Which of 13 crystals that contain barium has a maximum zone-centre phonon frequency without LO shift of 195 cm⁻¹, within 20 cm⁻¹? To find out, we calculate the maximum zone-centre phonon frequency without LO shift with r2SCAN in the unnamed code, one candidate at a time. From previous calculations, the candidates have these values of mean nearest-neighbour distance:

| candidate | structure | mean nearest-neighbour distance (Å) |
|---|---|---|
| BaRu2As2 | I4/mmm | 2.63 |
| Ba2TaInO6 | Fm-3m | 2.20 |
| BaIn2 | P4/nmm | 3.26 |
| Ba4Ta2O9 | P6_3/m | 2.15 |
| BaSrPb2O6 | Imm2 | 2.25 |
| BaCl2 | Pnma | 3.13 |
| Ba3Hf2PbO9 | P4/mmm | 2.27 |
| Ba2ZnMoO6 | Fm-3m | 2.13 |
| BaLiBiTeO6 | F-43m | 2.11 |
| BaW2S6 | C2/m | 2.42 |
| BaNa2SiTe4 | I-42m | 2.79 |
| BaSrZr2O6 | Imm2 | 2.20 |
| Ba2TaGaO6 | P4/mmm | 2.14 |

Previous results give us a rule of thumb for crystals that contain barium. When their mean nearest-neighbour distance is larger, their maximum zone-centre phonon frequency without LO shift is mostly lower, and this guides the choice.

The first candidate is Ba2TaGaO6, with a maximum zone-centre phonon frequency without LO shift of 707 cm⁻¹.

The result is above the target, so we turn to a crystal with a larger mean nearest-neighbour distance, namely BaNa2SiTe4 (2.79 Å), which gives 347 cm⁻¹.

A linear estimate from the last two results points to a mean nearest-neighbour distance near 3.06 Å. Of those still untested, BaCl2 is closest at 3.13 Å, and it comes out at 204 cm⁻¹.

That settles it: this crystal is the one we were after.